GaIn3 (Cmmm): pressure needed for a chosen maximum zone-centre phonon frequency without LO shift

This search looks for the pressure that brings the maximum zone-centre phonon frequency without LO shift of GaIn3 (Cmmm) to 132 cm⁻¹, within 1 cm⁻¹, using PBEsol in the unnamed code. Runs are possible only at 0, 1, 2, 3 and 4 GPa.

First run at 0 GPa gives 127 cm⁻¹.

Since the first run was at the end of the range and already came out too low, the search can move in one direction only. 1 GPa gives 132 cm⁻¹. This is within the tolerance, so the search ends.